The task is to find the biaxial strain in the (010) plane that gives Ga2In2SbP3 (Cm) a mean nearest-neighbour distance of 2.4570 Å, to within 0.0040 Å. The mean nearest-neighbour distance is calculated with PBEsol in VASP 6.6.1. The settings open to calculation are -3, -1.5, 0, +1.5 and +3 %.

A first calculation at −3 % gives 2.4278 Å. At this stage the value is too low. Because stretching a crystal usually moves its atoms apart, the search moves to 0 %. The result is 2.4698 Å. A straight line through the last two runs reaches the target at about −0.9 %. The nearest available setting is −1.5 %, and it gives 2.4486 Å. The results for −1.5 % and 0 % enclose the target of 2.4570 Å. These two settings are adjacent among those available. Neither is close enough to the target. The better of the pair is −1.5 %, at 2.4486 Å. A straight line through both results crosses the target at roughly −0.9 %.